From a set of 10 crystals of space group Cm, a crystal with a band gap of 2.72 eV, within 0.20 eV, is to be found by successive revPBE calculations with VASP. The geometries used here were obtained from an earlier relaxation with PBEsol.

The table below lists the previously known mean atomic mass of each candidate.

```
candidate      mean atomic mass (u)
NaLi2Sc3N3Cl3                  26.7
Al2SiGeO7                      24.2
GaInO3                         46.5
TaWMo2As6                     100.6
Si4GeC3                        27.6
Zr4Hf4C3N5                     74.1
Na2LiSc3N3Cl3                  28.0
Si2Sn                          58.3
Sc2Zn2AlInO8                   35.0
Sc2SiGeO7                      27.5
```

In previous results for crystals of space group Cm, the mean atomic mass and the band gap tend to move in opposite directions, so a higher mean atomic mass is taken to indicate a smaller band gap when candidates are selected.

1. The search begins with Zr4Hf4C3N5, for which a band gap of 0.00 eV is calculated.
2. As the result is too low, Sc2Zn2AlInO8 is calculated next, its mean atomic mass of 35.0 u being lower. It yields 2.13 eV.
3. From a straight line through the two most recent results, a mean atomic mass of about 24.2 u is expected to meet the target. Al2SiGeO7 (24.2 u) comes closest among those left and gives 3.83 eV.
4. A linear estimate from the last two results puts the target near a mean atomic mass of 31.3 u. The nearest remaining candidate, Na2LiSc3N3Cl3, with 28.0 u, yields 3.50 eV.

The wanted crystal could not be located among the candidates examined. It is inferred from the results and the governing rule that its mean atomic mass lies between 28.0 u and 35.0 u, a range in which no untried candidate is found. Across the four runs performed, the closest value, 2.13 eV, was computed for Sc2Zn2AlInO8.